**YSc2N3 (Cmcm): adjusting thickness of a film with (001) faces to reach a set minimum direct gap**

The minimum direct gap of YSc2N3 (Cmcm) should come to 0.74 eV, within 0.02 eV. The thickness of a film with (001) faces that achieves this is sought with PBE in the unnamed code. At 4.7, 7, 9.3 and 11.7 Å a run is possible, and at no other setting.

The first run, at 7 Å, gives 0.52 eV. The value falls short of the target. To find the direction, a second run is made at 9.3 Å. Result: 0.31 eV. Moving that way was a mistake. A run at 4.7 Å, on the other side, yields 0.73 eV. Close enough to 0.74 eV. The search stops after three runs.